The question is which of 11 films that contain strontium has a density of states near the Fermi level of 0.172 states/eV per atom, within 0.030 states/eV per atom. The density of states near the Fermi level is calculated with PBE in GPAW 26.7.0, one candidate at a time. For each candidate, the mean nearest-neighbour distance had already been calculated. These values are as follows.

```json
[
  {"candidate": "SrRh2Ge2(101)", "crystal structure": "I4/mmm", "film": "11.8 Å", "mean nearest-neighbour distance (Å)": 2.586},
  {"candidate": "SrCo2As2(101)", "crystal structure": "I4/mmm", "film": "7.5 Å", "mean nearest-neighbour distance (Å)": 2.458},
  {"candidate": "SrCdFeO4(001)", "crystal structure": "–", "film": "12 Å, Cd at the surface", "mean nearest-neighbour distance (Å)": 2.079},
  {"candidate": "SrAl2Si2(11-20)", "crystal structure": "P-3m1", "film": "6.3 Å", "mean nearest-neighbour distance (Å)": 2.623},
  {"candidate": "SrNi2As2(101)", "crystal structure": "I4/mmm", "film": "7.7 Å", "mean nearest-neighbour distance (Å)": 2.474},
  {"candidate": "SrMgFeO4(001)", "crystal structure": "–", "film": "12 Å, Mg at the surface", "mean nearest-neighbour distance (Å)": 2.022},
  {"candidate": "SrHg(110)", "crystal structure": "–", "film": "8 Å, Sr at the surface", "mean nearest-neighbour distance (Å)": 3.428},
  {"candidate": "SrAlGe(11-20)", "crystal structure": "P-6m2", "film": "4.3 Å", "mean nearest-neighbour distance (Å)": 2.755},
  {"candidate": "SrMnPbO4(001)", "crystal structure": "–", "film": "12 Å, Pb at the surface", "mean nearest-neighbour distance (Å)": 2.106},
  {"candidate": "SrGa2In2(010)", "crystal structure": "Imm2", "film": "7.3 Å", "mean nearest-neighbour distance (Å)": 2.905},
  {"candidate": "SrLaGe4(11-20)", "crystal structure": "–", "film": "8 Å, La at the surface", "mean nearest-neighbour distance (Å)": 2.777}
]
```

Among films that contain strontium, a larger mean nearest-neighbour distance has in earlier results mostly gone with a higher density of states near the Fermi level, which served as a guide in choosing the next candidate.

The initial candidate, SrLaGe4(11-20), has a calculated density of states near the Fermi level of 0.556 states/eV per atom. As the value is above the target, SrCdFeO4(001) is chosen next for its smaller mean nearest-neighbour distance of 2.079 Å, and it gives 0.263 states/eV per atom. The result lies above the target, and the search moves to a smaller mean nearest-neighbour distance. For SrMgFeO4(001) (2.022 Å) the calculation yields 0.179 states/eV per atom. Its result meets the target of 0.172 states/eV per atom within the tolerance, which identifies it as the crystal sought.